## Finding the strain along a shortest lattice vector under uniaxial stress at which WSeS (single layer) reaches a chosen minimum direct gap

Using GPAW with HSE06@PBE, several runs were made to find the strain along a shortest lattice vector under uniaxial stress at which WSeS (single layer) has a minimum direct gap of 1.99 eV, allowing a difference of 0.02 eV. For the relaxation of the crystal structures, r2SCAN was used, a different method from the one behind these values. It should be kept in mind that runs are possible only at 0, +1, +2 and +4 %.

The value at 0 %, the first setting tried, is 2.15 eV. Since the first result was too high and it came from the setting at the very end of the range, the search had to move in the only direction left. This led to +2 %, which gave 2.03 eV. Since the last step was in the right direction but too small, the next run is made at +4 %. The value there is 1.91 eV. The target of 1.99 eV lies between the results for +2 % and +4 %, which are neighbouring settings, but neither result is within the tolerance. The closest is +2 %, with 2.03 eV. A straight line between the two results reaches the target at about +2.7 %.